## Sr2MgH6 (P-3m1): finding the thickness of a film with (10-10) faces that gives a chosen band gap

At what thickness of a film with (10-10) faces does the band gap of Sr2MgH6 (P-3m1) reach 1.20 eV, within 0.02 eV? Calculations with PBE in GPAW 26.7.0 answer this question. A separate relaxation with PBEsol supplied the crystal structures. The available runs are limited to 4.7, 9.4, 14.1 and 18.7 Å.

A first calculation at 18.7 Å gives 1.66 eV.

With the first run at the edge of the range and its value too high, one side of the range is closed. The next run is at 9.4 Å. Its value is 1.54 eV.

The last step went the right way but not far enough. The next run, further on at 4.7 Å, gives 1.19 eV.

This value is close enough to the target of 1.20 eV. No further run is needed.